The question is which of 10 crystals that contain sulfur reaches a mean nearest-neighbour distance of 2.955 Å, to within 0.020 Å. Each candidate is calculated in turn using r2SCAN+rVV10+SOC in the unnamed plane-wave code. Below, the table lists the mean atomic mass of each candidate, which is already known.

```json
[
  {"candidate": "GaCuTeS (Cc)", "mean atomic mass (u)": 73},
  {"candidate": "ZnPbS2 (P-6m2)", "mean atomic mass (u)": 84},
  {"candidate": "PbSb2Te2S2 (R-3m)", "mean atomic mass (u)": 110},
  {"candidate": "ZnSnS2 (P-6m2)", "mean atomic mass (u)": 62},
  {"candidate": "Ga2Cu2TeS3 (C2)", "mean atomic mass (u)": 61},
  {"candidate": "GaCuS2 (I-42d)", "mean atomic mass (u)": 49},
  {"candidate": "Ga3InS4 (P3m1)", "mean atomic mass (u)": 57},
  {"candidate": "Mg2GaAuS4 (I-42m)", "mean atomic mass (u)": 55},
  {"candidate": "InSbTe2S (R3m)", "mean atomic mass (u)": 105},
  {"candidate": "WSeS (P-6m2)", "mean atomic mass (u)": 98}
]
```

Among crystals that contain sulfur, a higher mean atomic mass has mostly come with a larger mean nearest-neighbour distance in earlier results. The search used this to decide which candidate to try.

1. The first calculation, for InSbTe2S, gives 2.851 Å.
2. This is too low, so a crystal with a higher mean atomic mass is next: PbSb2Te2S2, whose mean atomic mass is 110 u. It gives 2.944 Å.

The result matches the target of 2.955 Å within the tolerance, so this crystal is the one sought.